Searching crystals of space group I4/mmm for a target mean nearest-neighbour distance

Which of 11 crystals of space group I4/mmm has a mean nearest-neighbour distance of 3.15 Å, within 0.04 Å? The mean nearest-neighbour distance is calculated with PBE in Quantum ESPRESSO, one candidate at a time. Known for all candidates is the mean atomic mass, listed here:

<table>
<tr><th>candidate</th><th>mean atomic mass (u)</th></tr>
<tr><td>CaCu2Ge2</td><td>62.5</td></tr>
<tr><td>KIn4</td><td>99.7</td></tr>
<tr><td>AgW4</td><td>168.6</td></tr>
<tr><td>TlCu2S2</td><td>79.1</td></tr>
<tr><td>Ba2ZrO4</td><td>61.4</td></tr>
<tr><td>BaSrAs</td><td>100.0</td></tr>
<tr><td>CaN2</td><td>22.7</td></tr>
<tr><td>LaNi2Si2</td><td>62.5</td></tr>
<tr><td>ZrTi2N3</td><td>38.2</td></tr>
<tr><td>Sc3InN4</td><td>38.2</td></tr>
<tr><td>WMo4</td><td>113.5</td></tr>
</table>

Earlier results for crystals of space group I4/mmm link mean atomic mass and mean nearest-neighbour distance: where the mean atomic mass is higher, the mean nearest-neighbour distance is mostly larger. This rule guides the search.

1. The first candidate is BaSrAs, and its mean nearest-neighbour distance comes out as 3.22 Å.
2. Since the value is too high, KIn4 follows, with its lower mean atomic mass of 99.7 u. The result is 3.14 Å.

It is therefore the crystal that was sought, and no further candidates need checking.